# The longitudinal speed of sound of crystals of space group Cm and the choice of a suitable crystal

Using PET-OMat-S in UPET, the longitudinal speed of sound is calculated for one candidate after another, in order to find which of 9 crystals of space group Cm reaches 6.088 km/s within 0.100 km/s. The values of volume per atom from earlier calculations are collected in the following table.

\begin{tabular}{lr}
\hline
candidate & volume per atom (Å³) \\
\hline
AlInAuAs3 & 25.99 \\
Ni3PtW & 12.71 \\
AlGa5Bi6 & 33.89 \\
K3Na3Cu6As4 & 22.83 \\
Co2Ni & 10.78 \\
WMoSi2Ge2 & 14.49 \\
AlGa5As2P4 & 21.77 \\
Co3Ni3Pd4 & 12.78 \\
ZnCdHg4S6 & 25.57 \\
\hline
\end{tabular}

Among crystals of space group Cm, the longitudinal speed of sound has in earlier results mostly fallen as the volume per atom rises, and the search is guided accordingly. The search begins with WMoSi2Ge2. Its longitudinal speed of sound is calculated to be 6.310 km/s. The result lies above the target. The next choice is therefore K3Na3Cu6As4, whose volume per atom of 22.83 Å³ is larger. Its result is 3.140 km/s. The value is too low. Taking AlGa5As2P4 next, whose volume per atom is 21.77 Å³ and thus smaller, gives 5.646 km/s. Since the required volume per atom should lie between 14.49 Å³ and 21.77 Å³, as the results and the guiding rule indicate, and since no untried candidate has a volume per atom in that interval, the search closes without a result. The closest value found was WMoSi2Ge2's, 6.310 km/s.